At which biaxial strain in the (100) plane does the effective hole mass of HfTiO4 (Pmc2_1) come to 3.245 mₑ, within 0.040 mₑ? This question is addressed by AM05 calculations performed with SIESTA. The geometries used here were obtained from earlier relaxations with r2SCAN. Runs are available exclusively at -1.5, -0.75, 0, +0.75 and +1.5 %, and no intermediate settings were examined.

The first calculation, at -1.5 %, gives 3.972 mₑ. With the extreme setting yielding an excessive value in the first run, the remaining candidates all lie on a single side. The subsequent calculation at -0.75 % returns 3.836 mₑ. Although the last step approached the target, it fell short, so a run further on, at 0 %, is made. This yields 3.711 mₑ.

The direction of the last step was correct but its size too small. Continuing to +0.75 % gives 3.402 mₑ. The last step moved in the right direction but not far enough, so the next run is at +1.5 %, further along. It gives 3.247 mₑ. This value meets the target within the tolerance, and no further calculations are required.